WMoO6 (P2_1/m): finding the biaxial strain in the (001) plane that gives the wanted minimum direct gap

At what biaxial strain in the (001) plane does the minimum direct gap of WMoO6 (P2_1/m) reach 2.36 eV, within 0.03 eV? We answer this with rev-vdW-DF2 calculations in VASP. Keep the available settings in mind. They are -1, 0, +1 and +2 %, and nothing in between.

The first try is at 0 %, and it gives 1.97 eV.

The result is too low. To see which way to go, we need a second run. At +2 % we get 2.37 eV.

That falls within the tolerance. We are done after two runs.